### BaAlGeH (P3m1): determination of the pressure that yields a target density

The target is a density of 5.12 g/cm³ for BaAlGeH (P3m1), with an accepted deviation of 0.03 g/cm³. The required pressure is found from a series of PBEsol calculations in Quantum ESPRESSO 7.5. Runs are restricted to the settings 0, 2, 4 and 8 GPa.

At 8 GPa, a value of 5.44 g/cm³ is obtained in the first run. So far the result is too high. It is known that pressure raises the density. The search is therefore moved to 2 GPa, and 4.96 g/cm³ is obtained. A linear estimate places the target at about 4.0 GPa. Since 4 GPa is the nearest setting available, the next run is made there, with a result of 5.13 g/cm³. The search therefore ends, the target of 5.12 g/cm³ having been reached within the tolerance after three runs.